Which pressure brings CaMg2Bi2 (P-3m1) to the wanted entropy at 298 K

The question was at which pressure the entropy at 298 K of CaMg2Bi2 (P-3m1) reaches 40.0 J/(K·mol of atoms), within 0.2 J/(K·mol of atoms). I answered it with PBEsol calculations in VASP 6.6.1. Keep in mind that the calculations can only be done at 0, 1, 2 and 4 GPa.

I started at 1 GPa, which gave 39.5 J/(K·mol of atoms). It came out too low. To find out which way to go, I ran 2 GPa as well and got 38.8 J/(K·mol of atoms). Drawing a straight line through the last two results puts the target near 0.3 GPa, so I went to the closest setting, 0 GPa, and got 40.3 J/(K·mol of atoms). Neither of the adjacent settings 0 GPa and 1 GPa gets within the tolerance, although 40.0 J/(K·mol of atoms) lies between what they give. The best of them is 0 GPa, with 40.3 J/(K·mol of atoms). By linear interpolation the target would be reached at about 0.4 GPa, which is not one of the available settings.